### Finding the biaxial strain in the (001) plane that gives GaAlN2 (P-4m2) a chosen band gap

At which biaxial strain in the (001) plane does the band gap of GaAlN2 (P-4m2) come to 3.564 eV? The tolerance is 0.006 eV. To answer this, I ran LAK calculations in VASP. Results can be computed for 0, +0.8, +1.6 and +2.4 %, but not for any other setting.

The first calculation is at 0 %. The result is 3.637 eV. A value above the target at the end of the range leaves only one direction open. The run with +1.6 % comes next and gives 3.562 eV. The target of 3.564 eV is met within the tolerance. The search took two runs.